Calculations with PET-MAD-S 1.6 in UPET locate the strain along [100] under uniaxial stress that brings the uniaxial stress of Si2GeN4 (Pm) to -4.1 GPa, within 0.4 GPa. Results are available solely for -1.6, -0.8, +0.8 and +1.6 %.

The first run, at +1.6 %, gives 4.4 GPa. With the current value too high, the search moves to -0.8 %, because more stretching needs more tensile stress. This setting gives -2.0 GPa. A linear estimate places the target at about -1.59 %. The run at the nearest setting, -1.6 %, yields -4.1 GPa. As this lies within the tolerance, no further runs are needed. The search took three runs.